This section asks what shear strain between [0001] and [1-100] brings the minimum direct gap of GaN (wurtzite) to 2.692 eV. A tolerance of 0.006 eV applies, and the calculations use mTASK in VASP. The crystal structures were relaxed beforehand with r2SCAN. No settings other than 0, +1.5, +3 and +4.5 % can be run.

The search begins at +3 %, which yields 2.745 eV. The result lies above the target. A single run gives no direction, so the next run is at +4.5 %. This yields 2.692 eV. This meets the target of 2.692 eV within the tolerance. Two runs were needed in total.